Which of 8 crystals of space group Amm2 has an extinction coefficient at 193 nm of 0.87, within 0.05? To answer this, the extinction coefficient at 193 nm was calculated for one candidate at a time with r2SCAN in VASP.

From earlier calculations, the band gap is already known for every candidate. These values are collected below.

| candidate | band gap (eV) |
|---|---|
| ZnIn2SnSb4 | 0.00 |
| Zr2HfTiN2 | 0.00 |
| In12FeOs3 | 0.46 |
| Zn2Cu4SiGeSe8 | 0.28 |
| Ba3SnO4 | 1.99 |
| Mg4GaInAg2S8 | 2.44 |
| VTlF8 | 2.05 |
| Zr2TiMoN2 | 0.00 |

Among crystals of space group Amm2, a larger band gap has mostly gone with a lower extinction coefficient at 193 nm in earlier results, and the choice of candidates follows this trend. The search opens with Zr2HfTiN2, whose extinction coefficient at 193 nm comes out at 1.89. The value lies above the target. The search therefore moves to Ba3SnO4, whose band gap of 1.99 eV is larger, and obtains 0.90. This crystal is therefore the one sought, and the search ends here.